## Finding a crystal with a target band gap among crystals that contain arsenic

Which of 8 crystals that contain arsenic has a band gap of 0.730 eV, within 0.070 eV? We calculate the band gap one candidate at a time with SCAN in GPAW. The crystal structures had been relaxed with PBEsol before these calculations. For every candidate, the mean atomic mass is known beforehand and given below.

```
candidate            mean atomic mass (u)
NbAs (I4_1md)                       83.91
Ga3AsP2 (Imm2)                      57.67
AlGaAsN (P3m1)                      46.41
Ga4AsP3 (P-43m)                     55.84
Al2GaInSbAs3 (Amm2)                 73.13
AlGaInAs3 (Imm2)                    72.72
GaInSbAs (Pmm2)                     95.31
Al2AsP (P3m1)                       39.96
```

Candidates are chosen using a trend seen in earlier results for crystals that contain arsenic. Those with a higher mean atomic mass mostly show a smaller band gap. First, Al2AsP: the result is 2.035 eV. Too high. The next choice is AlGaInAs3, whose mean atomic mass of 72.72 u is higher, and its result is 0.835 eV. A straight line through the last two results puts the target at a mean atomic mass of about 75.59 u. Of the remaining candidates, Al2GaInSbAs3 comes nearest (73.13 u), and it gives 0.777 eV. With this, the crystal that was looked for is found.